The elastic constant C12 of 10 crystals that contain aluminium is calculated one candidate after another with MACE-MPA-0 in MACE, until one is within 4.00 GPa of 51.19 GPa. From earlier calculations, the mean nearest-neighbour distance of each candidate is known. The values are given in the following table.

| candidate | structure | mean nearest-neighbour distance (Å) |
|---|---|---|
| TiAlMoC | P6_3mc | 2.259 |
| Cr2AlB | P6_3/mmc | 2.175 |
| Al2SbP | P3m1 | 2.459 |
| LuAl3O6 | R3 | 1.913 |
| Y4AlN5 | R-3m | 2.364 |
| Al10WMo | P312 | 2.734 |
| Al8InPb3 | P-3m1 | 2.885 |
| BaAl2P2 | P6_3/mmc | 2.612 |
| Al8SbP7 | R3m | 2.389 |
| AlAgTe2 | R3m | 2.661 |

Earlier results for crystals that contain aluminium show that those with a larger mean nearest-neighbour distance mostly have a lower elastic constant C12. This was used to guide the choice.

Starting with AlAgTe2, the calculated elastic constant C12 is 28.58 GPa.

The value is under the target. Next is Al2SbP, whose mean nearest-neighbour distance is smaller, at 2.459 Å. The result is 50.95 GPa.

Since the result agrees with 51.19 GPa, this crystal is the one that was looked for.